**Finding the biaxial strain in the (0001) plane at which Li3P (P6_3/mmc) reaches a target volume per atom**

Which biaxial strain in the (0001) plane gives Li3P (P6_3/mmc) a volume per atom of 14.718 Å³, to within 0.040 Å³? This is determined by calculations with PBE+D3 in VASP. No settings other than 0, +1, +2 and +3 % can be run.

Run 1, at 0 %: 13.886 Å³.

Value too low. The correction follows from the fact that stretching a crystal usually gives it more volume, so +1 % is run next and gives 14.163 Å³.

A straight line through the last two runs reaches the target at about +3.0 %. The nearest available setting is +3 %, which gives 14.726 Å³.

That meets the target of 14.718 Å³. Search complete.